The question: at which share of Ag replaced by Na does the reflectance at 589 nm of AlAg2BS4 (I-4) reach 21.2 %, within 0.4 %? Calculations with PBEsol in VASP answer it. Runs are available only at 0, 25, 50, 75 and 100 %.

The search starts at 0 %, which gives 25.0 %. The search starts at the edge of the range of settings. That first value is already too high. So every remaining candidate lies on one side. Next comes 50 %. The result is 21.2 %. The target was 21.2 %. This result lies within the tolerance, so we stop after two runs.